Screening crystals that contain strontium for a target formation energy

The question is which of 9 crystals that contain strontium has a formation energy of -2.6751 eV/atom, within 0.0700 eV/atom. I calculate the formation energy with PBEsol in VASP 6.6.1, one candidate at a time.

From earlier calculations, the candidates have the following values of volume per atom.

| candidate | volume per atom (Å³) |
|---|---|
| SrZnNF (P4/nmm) | 14.01 |
| SrHf2PbO6 (Amm2) | 13.70 |
| Sr3Tc2O8 (R-3m) | 14.64 |
| SrTiMnSe4 (Imma) | 25.02 |
| SrCa2Se3 (P-3m1) | 26.81 |
| SrZrO3 (R-3c) | 13.78 |
| SrMgHf2O6 (I-42m) | 12.51 |
| SrNb2PbO6 (P4/mmm) | 13.07 |
| Sr2HfPbO6 (P4/m) | 14.06 |

For crystals that contain strontium, earlier results show the volume per atom and the formation energy mostly rising together. I use this to pick the next candidate.

SrZrO3 goes first, at -3.4085 eV/atom.

The value is too low. Next is Sr3Tc2O8, with a larger volume per atom of 14.64 Å³, and it gives -2.1378 eV/atom.

From the last two results, a straight line gives about 14.28 Å³ for the volume per atom. I take Sr2HfPbO6 (14.06 Å³), the nearest candidate left, and get -2.6351 eV/atom.

This meets the target -2.6751 eV/atom within the tolerance, and the search ends with this crystal.